We search among 13 crystals of four elements for one with a maximum zone-centre phonon frequency without LO shift of 181.1 cm⁻¹. A difference of 20.0 cm⁻¹ is allowed. Each candidate is calculated in turn with AM05 in SIESTA. The table shows the bulk modulus for each candidate. These values come from earlier calculations.

| candidate | structure | bulk modulus (GPa) |
|---|---|---|
| NaCaLaBr6 | P312 | 24.42 |
| AlIn2Cu3O6 | C2/m | 139.18 |
| AlGaInSb3 | P3m1 | 46.98 |
| KGeI2Br | P4/mmm | 21.57 |
| Mg2ZnCdO4 | Pm | 119.19 |
| Cd2AuPtPb2 | F222 | 74.20 |
| Ba2TaAlO6 | Fm-3m | 171.85 |
| NaLiHgTe2 | P-4m2 | 33.39 |
| Mg2GaAgTe4 | I-42m | 38.80 |
| KLaBrN | R3m | 43.42 |
| MgZr2As3Cl | P4/mmm | 86.51 |
| Rb3K3Ag2O2 | P-4m2 | 17.62 |
| NaCaLaCl6 | P312 | 28.81 |

Earlier results for crystals of four elements show a pattern. Those with a higher bulk modulus mostly have a higher maximum zone-centre phonon frequency without LO shift. We use this to choose the next candidate.

Our first choice is KGeI2Br. The calculated maximum zone-centre phonon frequency without LO shift is 73.8 cm⁻¹.

The value is below the target. Next comes KLaBrN, whose bulk modulus is higher at 43.42 GPa. The result is 368.2 cm⁻¹.

A linear estimate through the two most recent results gives a bulk modulus of about 29.53 GPa. Of the candidates still available, NaCaLaCl6 lies nearest at 28.81 GPa, and its result is 260.3 cm⁻¹.

The value is above the target. Next comes NaCaLaBr6, whose bulk modulus is lower at 24.42 GPa. The result is 171.7 cm⁻¹.

This is the crystal we want. It took four runs to find it.